Which of 12 crystals that contain barium has a formation energy of -0.526 eV/atom, within 0.100 eV/atom? To answer this, the formation energy is calculated with PBE in SIESTA 5.4.2 for one candidate after another.

The table below lists the volume per atom of every candidate, taken from earlier calculations.

| candidate | volume per atom (Å³) |
|---|---|
| BaNiPdAs2 (P2/m) | 21.4 |
| BaSrZr2O6 (Fm-3m) | 14.9 |
| BaZr2PbO6 (Pm) | 15.1 |
| Ba2TaGaO6 (P4/mmm) | 13.8 |
| BaCaW2S6 (P4/mmm) | 21.7 |
| BaCd3S4 (Pm-3m) | 24.6 |
| Ba2SrSn3O9 (P-3m1) | 14.6 |
| Ba2TaMnO6 (P4/mmm) | 13.8 |
| BaSrCa2F8 (P2/m) | 16.0 |
| BaSi (Cmcm) | 31.8 |
| Ba2ZrHfO6 (Fm-3m) | 15.1 |
| Ba2ScNbSe6 (Fm-3m) | 28.2 |

In earlier results for crystals that contain barium, the volume per atom and the formation energy mostly rise together, so that a larger volume per atom tends to mean a higher formation energy. The candidates are picked with this in mind.

The first candidate is BaZr2PbO6, and its formation energy comes out at -2.983 eV/atom. Since the value is too low, the next choice is Ba2ScNbSe6, with a larger volume per atom of 28.2 Å³. The result is -1.553 eV/atom. This is too low, so the next candidate has a larger volume per atom: BaSi, whose volume per atom is 31.8 Å³. It gives -0.541 eV/atom. With this result, the search for a crystal near -0.526 eV/atom is complete.